At which share of As replaced by P does the band gap of CaCdAsCl (P-6m2) come to 0.276 eV, within 0.020 eV? This is determined with PBE+D4 in CP2K. Calculations are available for 0, 50, 75 and 100 % only.

Starting at 50 %, a value of 0.154 eV is obtained. The value falls short of the target, but the direction of change cannot be told from a single run. A further run at 100 % gives 0.381 eV. A straight line through the last two runs reaches the target at about 77 %. The nearest available setting, 75 %, gives 0.276 eV. With this, the tolerance is satisfied. In total, three runs were made.

The complete sequence of runs is given in the table below.

```
share replaced (%)	band gap (eV)
50	0.154
100	0.381
75	0.276
```